## Looking for the right density among crystals of two elements

We're looking among 13 crystals of two elements for one with a density of 1.22 g/cm³, to within 0.20 g/cm³. We work through them one by one, using AM05 in VASP.

What we do know up front is the mean atomic mass of every candidate:

| candidate | structure | mean atomic mass (u) |
|---|---|---|
| ZnS | rock salt | 49 |
| MgO | wurtzite | 20 |
| SiTe2 | P4_12_12 | 94 |
| HgTe | zinc blende | 164 |
| AlN | wurtzite | 20 |
| LiMg | CsCl type | 16 |
| Ge3C | P3m1 | 57 |
| ZnSe | zinc blende | 72 |
| Ti2In | P6_3/mmc | 70 |
| LaZn2 | Imma | 90 |
| NbN | Cm | 53 |
| CoSi2 | Cmce | 38 |
| In2Ir | P4/mmm | 141 |

In crystals of two elements, the trend from earlier results is that the density is mostly higher where the mean atomic mass is higher. We'll let that guide the choice.

1. We begin with ZnSe and get a density of 5.31 g/cm³.
2. The value being too high, the search turns to LiMg, which has a lower mean atomic mass (16 u). Its calculated value is 1.29 g/cm³.

So the search stops here: this crystal is the one, found after two runs.